## Crystals that contain antimony screened for a given density of states near the Fermi level

It is to be determined which of 15 crystals that contain antimony reaches a density of states near the Fermi level of 1.083 states/eV per atom, with a tolerance of 0.030 states/eV per atom. The calculations are run one candidate at a time in VASP, with rSCAN. Already available for all candidates is the mean atomic mass, as listed below.

```
candidate           mean atomic mass (u)
Al4SbAsN2 (P-42m)                   41.6
PbSbNO2 (P4/mmm)                    75.0
AlBSbAs (R3m)                       58.6
TiSbO3 (P4mm)                       43.5
SbO2F (P4/mmm)                      43.2
NbWSb2 (P-6m2)                     130.1
MnPd2Sb (Heusler)                   97.4
WMoSb2 (P-6m2)                     130.8
Ga2SbAs3 (P3m1)                     81.0
NiSb (NiAs type)                    90.2
NiSb (zinc blende)                  90.2
FeSb (P6/mmm)                       88.8
NiSb (rock salt)                    90.2
Ta6AlSb (Pm-3)                     154.3
AlBSbAs (P3m1)                      58.6
```

Earlier results for crystals that contain antimony show that those with a higher mean atomic mass mostly have a higher density of states near the Fermi level. This was used to guide the choice of candidates.

First, FeSb is tried, giving 0.589 states/eV per atom. With the result below the target, Ta6AlSb is calculated next, as its mean atomic mass of 154.3 u is higher. This yields 1.104 states/eV per atom. This crystal is therefore the one that was sought, and the search ends after two runs.